Among 11 crystals of space group Amm2, we seek one whose minimum direct gap is 0.469 eV, to within 0.100 eV. Each candidate is calculated in turn with r2SCAN, using VASP.

Earlier calculations provide the formation energy for every candidate. These values are collected below.

```
candidate   formation energy (eV/atom)
KLaZr2O6                         −3.54
ZrGeO3                           −2.53
MgCd3O4                          −1.57
Ta3VSe10                         −0.46
W3MoO12                          −2.25
ZnCdSn4O10                       −1.71
Si7Sn                             0.09
KYHf2O6                          −3.57
BaCaTi2O6                        −3.44
YScAlN3                          −1.61
In4As3P                          −0.38
```

Among crystals of space group Amm2, a higher formation energy has mostly gone together with a smaller minimum direct gap in earlier results. We use this tendency to choose among the candidates. We begin with MgCd3O4, for which the calculation gives 0.720 eV. The value lies above the target, which points to a crystal with a higher formation energy. For Ta3VSe10, with −0.46 eV/atom, the result is 0.478 eV. The value is within the tolerance of the target, and this crystal is the one sought.